At what strain along [100] under uniaxial stress does the transverse strain of ScTaO4 (I-4m2) reach 0.548 %, to within 0.100 %? We answer this with calculations using PET-OMat-S in UPET. Only the settings -3, -1.5, +1.5 and +3 % are open to calculation, and no values in between can be tried.

We begin at -3 % and obtain 1.131 %.
So far the value is too high. Physics gives a clear hint here: a crystal that is stretched in one direction usually shrinks across it. Following that hint, we move to +1.5 % and obtain -0.469 %.
Drawing a straight line through the last two results, we expect the target at roughly -1.4 %. We run at -1.5 %, the closest available setting, and obtain 0.537 %.
This is within the tolerance, and the search ends here after three runs.